LiMg (CsCl type): mean nearest-neighbour distance against pressure

Question: at which pressure does the mean nearest-neighbour distance of LiMg (CsCl type) reach 2.93 Å, within 0.01 Å? We answer this with PBE calculations in ABINIT 10.8.3. The list of possible settings is fixed: 0, 1.5, 3 and 6 GPa. Runs at other settings are not possible.

The first run, at 0 GPa, gives 2.97 Å. The search stands at a value that is too high. It is known that pressure usually brings the atoms closer together. Following that, the next setting is 3 GPa. It gives 2.88 Å. A straight line through the last two runs reaches the target at about 1.3 GPa. The nearest available setting is 1.5 GPa, which gives 2.92 Å. That is close enough to 2.93 Å. We stop after three runs.